We look for a crystal among 12 single layers whose ionisation energy is 5.45 eV, to within 0.06 eV. Candidates are calculated one by one with PBEsol in the unnamed code.

We already have the band gap of every candidate from earlier calculations. These values are:

```
candidate      band gap (eV)
CrIBr2                   1.4
NbAgCl6                  1.3
Bi2Sb4TeSe8              0.5
Pb3Bi2Sb4Te12            0.8
Pb2BrN                   1.0
MnSb2F12                 1.7
BaSrI2F2                 4.4
AlHS2                    1.9
Ga2Sb4Te9                0.2
ZrHf2S6                  1.1
PtSe2                    1.4
ZrHf2Se6                 0.4
```

Among single layers, a larger band gap has mostly gone with a higher ionisation energy in earlier results. We use this to pick the next candidate. We start with NbAgCl6. Its ionisation energy is 6.61 eV. Since the result exceeds the target, the next choice is Ga2Sb4Te9, whose band gap of 0.2 eV is smaller. It yields 4.69 eV. From a linear estimate based on the last two results, the target should lie at a band gap of roughly 0.6 eV. We take Bi2Sb4TeSe8, whose band gap of 0.5 eV is nearest, and get 5.51 eV. That matches the target of 5.45 eV, so this crystal is the one sought.